Calculations with SevenNet-l3i5 in SevenNet 0.13.0 were run to find the biaxial strain in the (0001) plane that brought the volume per atom of AgAu2Sn (P-6m2) to 22.450 Å³ within 0.030 Å³. Runs were restricted to -0.8, 0, +0.8 and +1.6 %.

The starting point was 0 %. The result was 22.639 Å³.

It was known that stretching a crystal usually gives it more volume. As the current value was too high, the search moved to -0.8 %, which gave 22.460 Å³. That value lay within the tolerance, and the search was closed.